### Finding one of the crystals that contain zirconium with the wanted band gap

Our aim was to identify, among 8 crystals that contain zirconium, a crystal with a band gap of 2.32 eV to within 0.10 eV. Each candidate's band gap was calculated in turn with PBEsol in CP2K. The structures used here were relaxed beforehand with r2SCAN.

For each candidate we already had the mean atomic mass, as shown in the following table.

| candidate | mean atomic mass (u) |
|---|---|
| Zr2AlSb3 (P-4m2) | 95.79 |
| ZrHfPb2O6 (Fm-3m) | 78.01 |
| BaCaZrHfO6 (I-4) | 54.31 |
| Zr2HfTa5Si4 (Cmm2) | 114.84 |
| Ba2ZrHfO6 (Fm-3m) | 64.04 |
| KScZr2O6 (Amm2) | 36.25 |
| ZrPt7Si8 (Pm) | 105.09 |
| Zr3Hf5N8 (P2/m) | 79.89 |

For crystals that contain zirconium, previous results indicate that the band gap tends to be smaller where the mean atomic mass is higher, and the choice of the next candidate followed this trend. The first candidate was BaCaZrHfO6, whose band gap came out as 3.89 eV. With the value above the target, we moved to ZrHfPb2O6, whose mean atomic mass of 78.01 u is higher, and found 2.33 eV. This is the crystal that was sought, so the search ended here after two runs.